## Finding the biaxial strain in the (001) plane that gives Ba4SrZr5O15 (Cmmm) a chosen volume per atom

At what biaxial strain in the (001) plane does the volume per atom of Ba4SrZr5O15 (Cmmm) reach 14.861 Å³, to within 0.030 Å³? We answer this with calculations using rigid-ion Morse in LAMMPS 22 Jul 2025. The runs are restricted to 0, +0.75, +1.5 and +2.25 %, and no other settings can be used.

We start at 0 %, which gives 14.697 Å³. At this stage the value is too low. We know that stretching a crystal usually gives it more volume, so we move to +0.75 % and obtain 14.873 Å³. This result is close enough to the target, so no further runs are needed.